# Tuning the lattice parameter a of SiGe2Pb (P3m1) by pressure

The workflow varies the pressure for SiGe2Pb (P3m1). It stops when the calculated lattice parameter a is within 0.007 Å of 4.140 Å. All runs use PBE in VASP. The available settings are limited to 0, 1.5, 3, 4.5 and 6 GPa.

The first run is at 1.5 GPa. It gives 4.156 Å.

The current value is too high. It is known that pressure usually shortens the lattice parameters. The search therefore moves to 3 GPa, which gives 4.119 Å. For 1.5 GPa and 3 GPa, the two results lie on opposite sides of 4.140 Å. These settings are neighbours, so no setting in between can be tried. Neither result is within the tolerance. The closer one is 4.156 Å, from 1.5 GPa. Linear interpolation gives an estimate of about 2.1 GPa.